# Finding the biaxial strain in the (110) plane that gives EuAu2Sn (Heusler) a desired density

Calculations with PBEsol in the unnamed plane-wave code are used to determine the biaxial strain in the (110) plane at which EuAu2Sn (Heusler) reaches a density of 12.46 g/cm³, allowing a deviation of 0.02 g/cm³. Calculations are available only at -2.4, -1.2, 0, +1.2 and +2.4 %, so the answer can be given only in terms of these settings.

The search begins at 0 %, where the calculation yields 12.71 g/cm³. The value obtained so far is too high, and since stretching a crystal usually lowers its density, the next run was placed at +1.2 %, which gave 12.59 g/cm³. From a straight line through the last two results, the target should be reached at about +2.5 %, and the run at the nearest available setting, +2.4 %, yields 12.47 g/cm³. With this value inside the tolerance, the search is complete, having taken three runs in total.